# Mg (bcc): pressure as a function of volume per atom

This entry seeks the volume per atom at which Mg (bcc) has a pressure of 0.2 GPa. A deviation of 0.4 GPa is accepted. The runs use RPBE in the unnamed plane-wave code. Runs are available only at the following settings: 20.845, 21.793, 22.285, 22.74, 23.688, 24.636, 25.583 and 26.53 Å³.

At 25.583 Å³ the result is −2.2 GPa.

The result up to now is too low. The relevant fact is that a smaller volume means a higher pressure. This points toward 22.285 Å³. At 22.285 Å³ the value is 2.1 GPa.

Drawing a straight line through the last two results gives about 23.74 Å³. The closest setting available is 23.688 Å³. It yields 0.0 GPa.

The tolerance is met. The search is complete after three runs.

The following table records each run described above, from first to last.

```
volume per atom (Å³)  pressure (GPa)
25.583                          −2.2
22.285                           2.1
23.688                           0.0
```